The task is to find the pressure at which the lattice parameter a of Si (diamond) reaches 5.4155 Å, within 0.0020 Å. Calculations with PET-MAD-S 1.6 in UPET 0.3.1 answer this. Calculations are available only at 0, 0.5, 1 and 1.5 GPa.

The first run is at 0 GPa. It gives 5.4448 Å. A result that is too high calls for a change of setting. The change is chosen because pressure usually shortens the lattice parameters. 0.5 GPa is taken next. It yields 5.4345 Å. The straight line through the last two points gives 1.42 GPa. The nearest possible setting is 1.5 GPa. There the value is 5.4147 Å. This is within the tolerance. The search ends here.

Below, each run appears as one row. The rows follow the order in which the runs were made.

<table>
<tr><th>pressure (GPa)</th><th>a (Å)</th></tr>
<tr><td>0</td><td>5.4448</td></tr>
<tr><td>0.5</td><td>5.4345</td></tr>
<tr><td>1.5</td><td>5.4147</td></tr>
</table>